# Adjusting biaxial strain in the (001) plane to reach a chosen minimum direct gap in V2Cd2O7 (C2/m)

The question was at which biaxial strain in the (001) plane the minimum direct gap of V2Cd2O7 (C2/m) came to 2.571 eV, within 0.003 eV. This was answered by PBE calculations in GPAW 26.7.0. Only the settings -3.6, -2.4, -1.2 and 0 % were available for runs.

Started at 0 %. Result: 2.597 eV.
The result of the first run, made at an end of the range of settings, was too high. That left only the settings on one side. -1.2 % was tried next and gave 2.569 eV.
The search ended here, since the result was inside the tolerance. Total: two runs.